Calculations with G0W0@PBE in VASP 6.6.1 were run to find the biaxial strain in the (10-10) plane that brings the minimum direct gap of BN (wurtzite) to 10.16 eV, within 0.02 eV. Geometries come from an earlier relaxation with PBE. Only the following settings are available for the runs: -1, 0, +1 and +2 %.

The first run, at +2 %, gives 9.90 eV.

Because the opening run already used the outermost setting and came out too low, the search could move in one direction only. The next run used 0 %, with the result 10.15 eV.

With this, the search is complete after two runs.